Among 10 crystals of space group P-3m1, we look for a maximum atomic spin moment of 2.6 μB, within 0.1 μB, and run PBEsol in GPAW on one candidate at a time.

Previous calculations supply the mean nearest-neighbour distance for each candidate, listed here.

| candidate | mean nearest-neighbour distance (Å) |
|---|---|
| NbCrRu4N6 | 2.08 |
| CaMn2Sb2 | 2.69 |
| SrMn2P2 | 2.39 |
| VCrAs2 | 2.48 |
| VCrSb2 | 2.68 |
| Al2FeCo3 | 2.43 |
| MnCo2CuGe2 | 2.40 |
| VCrBi2 | 2.79 |
| Rb2ZnNiCl6 | 2.60 |
| MnZnTe2 | 2.82 |

Earlier work on crystals of space group P-3m1 shows the maximum atomic spin moment mostly rising together with the mean nearest-neighbour distance, so candidates with a larger mean nearest-neighbour distance are expected to have a larger maximum atomic spin moment.

Our first calculation, on SrMn2P2, returns 1.8 μB.

The value falls short, so we move to VCrSb2, with a larger mean nearest-neighbour distance of 2.68 Å. It returns 2.5 μB.

That matches the target of 2.6 μB, and the search stops after two runs.